Adjusting biaxial strain in the (0001) plane to obtain a given volume per atom for Sc2InN3 (P-3m1)

The aim is to find, by calculation with PBE in GPAW, the biaxial strain in the (0001) plane for which the volume per atom of Sc2InN3 (P-3m1) equals 12.494 Å³ within 0.030 Å³. Calculations are available at 0, +1, +2 and +3 % and at no other settings.

The search opens with a run at 0 %, which gives 11.939 Å³.

So far the result is too low. It is known that stretching a crystal usually gives it more volume, and this points the search toward +2 %. The value there is 12.301 Å³.

A straight line through the last two runs reaches the target at about +3.1 %. The nearest available setting is +3 %, which gives 12.482 Å³.

The target of 12.494 Å³ is thereby met within the tolerance, after three runs in all.

Gathered here, in the order of their execution, are all the runs described in this section.

| strain (%) | volume per atom (Å³) |
|---|---|
| 0 | 11.939 |
| 2 | 12.301 |
| 3 | 12.482 |